## Finding the biaxial strain in the (001) plane at which LaDyNi2C4 (Amm2) reaches a target volume per atom

The task is to bring the volume per atom of LaDyNi2C4 (Amm2) to 13.384 Å³, within 0.020 Å³, by changing the biaxial strain in the (001) plane. Each run is a SevenNet-l3i5 calculation in SevenNet. We can only run the calculation at -1.2, 0, +1.2 and +2.4 %. No other settings are available.

The first setting is 0 %. It gives 13.062 Å³.

With the value too low, and knowing that stretching a crystal usually gives it more volume, we choose +1.2 %. This run gives 13.219 Å³.

A straight line through the last two runs reaches the target at about +2.5 %. The nearest available setting is +2.4 %. It gives 13.374 Å³.

The value matches 13.384 Å³ within the tolerance, and no further run is needed.